The task was to determine at which pressure GaBN2 (P-6m2) has a band gap of 1.178 eV to within 0.020 eV. I answered it with PBEsol+D3+SOC runs in GPAW. All structures used here had first been relaxed with HSE06+D3. The available settings are limited to 0, 1, 2, 3 and 4 GPa, and I have no runs at any other value.

At 0 GPa, the first result was 1.567 eV.
I started at the end of the available range and got a value that was too high. That leaves only the settings on one side, and I continued with 1 GPa, which gave 1.417 eV.
A straight line through the last two runs reaches the target at about 2.6 GPa. The nearest available setting is 3 GPa, which gave 1.176 eV.
The result lies within the tolerance of the target, so no further runs are needed.